This part of the data set asks at which shear strain between [110] and [001] the minimum direct gap of CaO (rock salt) reaches 3.901 eV, within 0.004 eV. The answer comes from calculations with PBEsol in VASP. Calculations exist at 0, +1.5, +3 and +4.5 %. Settings in between were not run.

Starting at +4.5 %, the calculation gives 3.814 eV. The first run used a setting at one end of the available range, and its value came out too low. Only settings on one side of it remain, so the next run uses +3 %. It gives 3.845 eV. Following a straight line through the two most recent runs, the target would be met at roughly +0.3 %. At 0 %, the nearest setting, the result is 3.899 eV. That lies close enough to the target of 3.901 eV, so no further runs are needed.